At which share of Ge replaced by Zn does the density of Ni3Ge (Cu3Au type) come to 9.425 g/cm³, within 0.010 g/cm³? This is answered with calculations in VASP, using PBEsol. Calculations are available only at 0, 25, 50, 75 and 100 %.

The search starts at 100 %. The result is 9.173 g/cm³. The first run was made at a setting at one end of the range, and its value was too low, so only settings on one side remain. The next run therefore uses 75 %, which gives 9.229 g/cm³.

The last step moved toward the target but fell short. So the next setting is 25 %, further along. The result is 9.360 g/cm³. A straight line through the two latest runs suggests about 0 %. The run is made at 0 %, the closest available setting. It gives 9.423 g/cm³. This value is close enough to 9.425 g/cm³. The search ends after four runs.